**Finding the strain along [111] under uniaxial stress that gives TiN (rock salt) a desired mean nearest-neighbour distance**

The question here is at which strain along [111] under uniaxial stress the mean nearest-neighbour distance of TiN (rock salt) reaches 2.0968 Å, within 0.0006 Å. Calculations with PBEsol in the unnamed code are used to answer it. Calculations are available only at the following settings: -2, -1, 0, +1 and +2 %.

Starting at 0 %, the result is 2.1020 Å. The value so far is too high. Since stretching a crystal usually moves its atoms apart, the next setting to try is -2 %, which gives 2.0955 Å. The target lies between the results at -2 % and 0 %, so we try -1 %, which lies between them. It gives 2.0987 Å. The two neighbouring settings -2 % and -1 % bracket the target of 2.0968 Å, and neither comes within the tolerance. The nearer result belongs to -2 % and equals 2.0955 Å. Drawing a straight line between the two results suggests that the target would be reached at about -1.6 %.